## Which of the films that contain selenium has the wanted electron affinity

Which of 9 films that contain selenium has an electron affinity of 3.76 eV, within 0.05 eV? We calculate the electron affinity for one candidate at a time, using revTPSS in VASP. The structures used here come from an earlier relaxation with PBEsol. Earlier calculations give the band gap for each candidate. They are listed in the table below.

```
candidate          crystal structure                     film  band gap (eV)
ZnSe(110)                          –   8 Å, Se at the surface          2.171
Hg5Te3Se2(110)                     –  12 Å, Se at the surface          0.327
Zn2SeS(11-20)                   P3m1                    7.8 Å          2.687
MgHgTeSe(11-20)                 P3m1                    4.4 Å          2.264
Zn5Se3S2(110)                      –   10 Å, S at the surface          2.016
CsKSe(110)              half-Heusler                    5.7 Å          2.002
Zn5Se3O2(110)                      –   10 Å, O at the surface          0.596
Cd2TeSe(11-20)                   R3m                    8.9 Å          1.544
GeSn2Te2Se(11-20)               P3m1                    4.3 Å          0.909
```

The choice was guided by earlier results for films that contain selenium. In that group, those with a larger band gap mostly have a smaller electron affinity.

We start with MgHgTeSe(11-20). The result is 3.59 eV. This is too low. So we pick a crystal with a smaller band gap: ZnSe(110), with 2.171 eV. It gives 3.57 eV. With ZnSe(110), we got further from the target. This does not fit the rule of thumb. The band gap is only part of the story. The search continues. Since the result is too low, we look for a smaller band gap. Zn5Se3S2(110) has 2.016 eV. Its result is 3.74 eV. That matches the target of 3.76 eV within the tolerance. The search ends with this crystal.